This section finds the strain along [11-20] under uniaxial stress giving Sr3P2O8 (R-3m) a band gap of 6.39 eV, within 0.01 eV, using r2SCAN calculations in GPAW 26.7.0. No runs are provided outside the set -1, 0, +1 and +2 %.

The first run, at 0 %, gives 6.47 eV. Too high. To find the direction, the next run is made at -1 %, giving 6.50 eV. Fitting a straight line to the last two results puts the target near +2.7 %. The run at +2 %, the closest available setting, gives 6.39 eV. The result matches 6.39 eV within the tolerance. The search ends after three runs.